A target Fermi velocity among crystals of two elements

We look among 11 crystals of two elements for one whose Fermi velocity is 6.6 ×10⁵ m/s, to within 0.2 ×10⁵ m/s. Each candidate is calculated separately with PBEsol in VASP 6.6.1. For every candidate, the mean nearest-neighbour distance is available from earlier calculations. They are listed below.

```
candidate,mean nearest-neighbour distance (Å)
SiSn (rock salt),2.79
MgCu3 (R-3m),2.56
AgTe (zinc blende),2.68
W2Mo (Immm),2.64
Re2Pb (I4/mmm),2.70
AlRh (P3m1),2.48
Li3Si (Cu3Au type),2.76
TiP2 (P6/mmm),2.50
VRe3 (Cmmm),2.59
GdC (rock salt),2.54
VB (Cmcm),2.00
```

The choice is guided by earlier results for crystals of two elements, in which a larger mean nearest-neighbour distance mostly meant a higher Fermi velocity. The first crystal calculated is AgTe. Result: 6.0 ×10⁵ m/s. The result is below the target, so we move to a larger mean nearest-neighbour distance. Re2Pb has 2.70 Å and gives 4.5 ×10⁵ m/s. Re2Pb moves us away from the target instead of toward it. The mean nearest-neighbour distance alone does not settle it. We go on searching. Since that is too low, we pick a crystal with a larger mean nearest-neighbour distance, namely SiSn at 2.79 Å. It gives 12.9 ×10⁵ m/s. Linear estimate from the last two results: a mean nearest-neighbour distance of about 2.72 Å. The closest remaining candidate is Li3Si (2.76 Å). Result: 6.6 ×10⁵ m/s. So this is the crystal we were looking for.